The search described below seeks the biaxial strain in the (010) plane at which Ba2YGaS5 (Cmc2_1) has a minimum direct gap of 1.731 eV, within 0.007 eV, with every run done with PBE in VASP. Before these calculations, all structures were relaxed with PBEsol. Runs are available at -1.5, -1, -0.5 and 0 % and at no other settings, which means the setting in question can only be one of these.

At −1 %, the first value obtained is 1.743 eV.

This is too high, and since one run alone does not show which way to go, a second run is made at −0.5 %, giving 1.709 eV.

The settings −1 % and −0.5 % sit next to each other and their results enclose 1.731 eV, but both fall outside the tolerance. Of the two, −1 % comes closest, at 1.743 eV. A straight line drawn between the results meets the target at roughly −0.82 %.